Using r2SCAN in the unnamed code, we calculate the defect formation energy of 8 point defects in crystals that contain silicon one at a time until we find one at 6.12 eV, within 0.10 eV.

We start from the maximum shift of a host atom of each candidate, which earlier calculations provide:

| candidate | crystal structure | defect | max. shift of a host atom (Å) |
|---|---|---|---|
| SiGe2Sn | P3m1 | Ge-on-Si antisite (next to 1 Ge and 3 Si), cell of 32 atoms | 0.04 |
| Si2Ge3C | P3m1 | Si-on-Ge antisite (next to 1 C), cell of 54 atoms | 0.06 |
| Ti3PtSi4 | Pm | Pt vacancy, cell of 31 atoms | 0.56 |
| ThOsSi3 | I4mm | Th-on-Os antisite, cell of 25 atoms | 1.53 |
| Si4Ge5Sn | R3m | Li interstitial, cell of 31 atoms | 0.11 |
| Si3Ge3SnC | Pmm2 | C vacancy, cell of 31 atoms | 0.64 |
| ThLaPt4Si4 | Cmmm | O interstitial, cell of 31 atoms | 0.50 |
| WMoSi2Ge2 | Amm2 | Mo vacancy, cell of 35 atoms | 0.20 |

For point defects in crystals that contain silicon, previous results suggest that the maximum shift of a host atom and the defect formation energy tend to rise together: a larger maximum shift of a host atom mostly means a higher defect formation energy. The search makes use of this. A first run for the C vacancy in Si3Ge3SnC yields 0.66 eV. Too low. We therefore moved to a larger maximum shift of a host atom and took the Th-on-Os antisite in ThOsSi3, with 1.53 Å. It yields 6.13 eV. This crystal is the one we were looking for, so the search stops here.